We look for the pressure at which MgCdSn2O4 (Pm) has a lattice parameter b of 3.2832 Å. A deviation of up to 0.0100 Å is accepted. Each run is a PBE+D3(BJ) calculation with VASP 6.6.1. Runs are only possible at 0, 4, 8 and 12 GPa.

At 8 GPa, the first calculation gives 3.3340 Å.

So far the result is too high. From physics, pressure usually shortens the lattice parameters. The next setting is chosen on the side this points to. 12 GPa gives 3.2766 Å.

This value is close enough to the target of 3.2832 Å. The search took two runs.